**Selecting from sheets that contain nitrogen by band gap**

The question was which of 8 sheets that contain nitrogen had a band gap of 1.6 eV, within 0.1 eV. The band gap was calculated for one candidate at a time with revPBE in SIESTA 5.4.2.

For each candidate, the mean nearest-neighbour distance from earlier calculations is collected in the table below.

| candidate | mean nearest-neighbour distance (Å) |
|---|---|
| ZrBrN | 2.4229 |
| Al3BN4 | 1.6365 |
| ZrNCl | 2.3663 |
| AlB3N4 | 1.5118 |
| BN | 1.4616 |
| ZrIN | 2.4747 |
| AlN | 1.8170 |
| AlBN2 | 1.5515 |

For sheets that contain nitrogen, a larger mean nearest-neighbour distance had mostly coincided with a smaller band gap in earlier results, so candidates were selected with this in mind.

The calculation for ZrNCl, the first candidate, gave 1.8 eV.

To bring the value down, the search moved to a larger mean nearest-neighbour distance: ZrBrN, with 2.4229 Å, gave 1.6 eV.

This was the crystal that had been sought, and the search ended there.